Runs with PBEsol in Quantum ESPRESSO 7.5 determine at which share of Ga replaced by Al the volume per atom of GaSb (zinc blende) comes to 28.95 Å³, within 0.03 Å³. The settings open to calculation are 0, 25, 50, 75 and 100 %, and no others.

At 100 % the result is 29.11 Å³. The result of the first run, made at an end of the range, is too high. Only settings on one side are left, and 75 % comes next, giving 28.95 Å³. The result is within the tolerance, and the search stops.